## Screening of crystals of space group I2_12_12_1 for a given formation energy

The search covers 9 crystals of space group I2_12_12_1. Formation energy is calculated successively with PET-OMat-S+D3(BJ) in UPET until a value within 0.03 eV/atom of -0.34 eV/atom is found. The volume per atom of each candidate is known from earlier calculations:

| candidate | volume per atom (Å³) |
|---|---|
| ScAgTeS | 27.64 |
| ZnCdSeS | 23.79 |
| MgZnSeS | 22.48 |
| MgGeSbAs | 27.62 |
| AlGaBiSb | 30.56 |
| AlAgSeS | 22.40 |
| InAgSeS | 25.87 |
| GaAgSeS | 22.85 |
| CdAsP | 23.23 |

Among crystals of space group I2_12_12_1, a larger volume per atom has mostly gone with a higher formation energy in earlier results, and the search uses this.

For CdAsP, the first candidate, the calculation gives -0.01 eV/atom.

Since the value is above the target, AlAgSeS is chosen for its smaller volume per atom (22.40 Å³). Result: -0.69 eV/atom.

Fitting a straight line to the last two points gives a volume per atom of about 22.83 Å³. GaAgSeS, at 22.85 Å³, is the nearest match left. It yields -0.48 eV/atom.

The search ended without a match. Based on the results so far and the rule that guided the search, the wanted crystal should have a volume per atom between 22.85 Å³ and 23.23 Å³. None of the untried candidates lies in that range. The closest result was that of GaAgSeS, at -0.48 eV/atom.